Which strain along [100] under uniaxial stress gives Zr2HfTiO8 (I-42m) a mean nearest-neighbour distance of 1.9807 Å, within 0.0006 Å? Runs with PBEsol in VASP settle the question. Calculations are available only at the following settings: -3, -1.5, 0, +1.5 and +3 %.

A first run is made at 0 %. It gives 1.9786 Å.

Because stretching a crystal usually moves its atoms apart and the value so far is too low, +3 % is the setting to try next. It gives 1.9819 Å.

A straight line through the last two runs reaches the target at about +1.9 %. The nearest available setting, +1.5 %, gives 1.9805 Å.

This is within the tolerance, which ends the search after three runs.